Target: a band gap of 0.322 eV, within 0.070 eV, for one of 10 crystals that contain nitrogen. Calculations are done one at a time with revPBE in FLEUR. Geometries come from an earlier relaxation with PBEsol. Candidates with their known mean atomic mass:

```
candidate  structure  mean atomic mass (u)
Sc3Al2N5        C2/m                  25.9
HfMoCN          P3m1                  75.1
AgHg2N        P4/mmm                 130.8
Sc3In2N5        C2/m                  43.5
Hf3CN2        I4/mmm                  95.9
SrZrN2          R-3m                  51.7
Nb4Al2CN       P-3m1                  56.5
ZnSnN2          P3m1                  53.0
SrHfN2          R-3m                  73.5
AlBN2           R-3m                  16.5
```

Choice of candidate uses a trend from earlier results: among crystals that contain nitrogen, those with a higher mean atomic mass mostly have a smaller band gap. Beginning with ZnSnN2 gives 0.000 eV. The result is below target. Next comes SrZrN2, whose mean atomic mass is lower at 51.7 u, and it gives 0.304 eV. Match found. The search ends with this crystal.